At which share of Sn replaced by Hf does the density of SnO2 (rutile) reach 7.427 g/cm³, within 0.100 g/cm³? PET-OMAD-S calculations in UPET are used to find out. Runs are restricted to 0, 25, 50, 75 and 100 %, with no intermediate settings possible.

At 50 %, the first calculation yields 8.121 g/cm³. With the value too high and only one point so far, the next calculation is placed at 75 %, which yields 8.768 g/cm³.

A straight line through the two latest results crosses the target at roughly 23 %. With 25 % as the nearest available setting, the run gives 7.484 g/cm³. With the result this close to 7.427 g/cm³, within the tolerance, no further runs are needed. The search took three runs.

All runs described above are listed below in the order they were made.

```
share replaced (%)	density (g/cm³)
50	8.121
75	8.768
25	7.484
```